# Choosing from crystals that contain sulfur by mean nearest-neighbour distance

Among 11 crystals that contain sulfur, the aim is one with a mean nearest-neighbour distance of 2.5595 Å, within 0.0200 Å. Candidates are calculated one after another with PBEsol in VASP 6.6.1. The mean atomic mass of each candidate is already known and is listed below.

```
candidate,structure,mean atomic mass (u)
CrW2S6O3,Cmmm,55
Hg10TeSe8S,Cm,140
Li2ZnSiS4,I-4,29
Cd3HgTeS3,Cm,95
Cu4Hg2GePbSe2S6,Cm,80
Cd2Ge2TeS3,Pmmm,74
LaMgNi2S6,Fm-3m,47
Mg3Zn3Se2S4,Cm,46
Na2Ag4S3,C2/m,64
Ta2S5,Cmmm,75
ReMoSbS2,Pm,94
```

The choice of candidates rests on earlier results for crystals that contain sulfur: those with a higher mean atomic mass mostly have a larger mean nearest-neighbour distance. LaMgNi2S6 comes first. The calculation gives 2.4120 Å. The value is too low, so a higher mean atomic mass is needed. Ta2S5, at 75 u, gives 2.3709 Å. Against the rule of thumb, Ta2S5 moved the value away from the target. The mean atomic mass evidently does not decide alone. I continued from there. Since the value is too low, the next choice is ReMoSbS2, whose mean atomic mass is higher at 94 u. The result is 2.4195 Å. That is too low, so the next candidate has a higher mean atomic mass: Cd3HgTeS3, at 95 u. It gives 2.5638 Å. This is the crystal in question. The search is finished after four runs.